# Tuning the Drude plasma energy of TiH2 (fluorite) by varying the pressure

For TiH2 (fluorite), the pressure was varied to bring the Drude plasma energy to 3.01 eV, within 0.01 eV. Each run was a PBEsol calculation in the unnamed code. Runs were possible only at the settings 0, 2, 4 and 6 GPa, so the calculations were limited to these values.

A first run was made at 0 GPa. It gave 2.95 eV.
With the first result too low at the outermost setting, only one direction was left to search. I then ran 2 GPa, and it gave 2.98 eV.
From a straight line through the two most recent runs, the target lay at about 4.0 GPa. The next run was made at 4 GPa, the nearest available setting, and gave 3.01 eV.
This was within the tolerance of the target, so the search ended.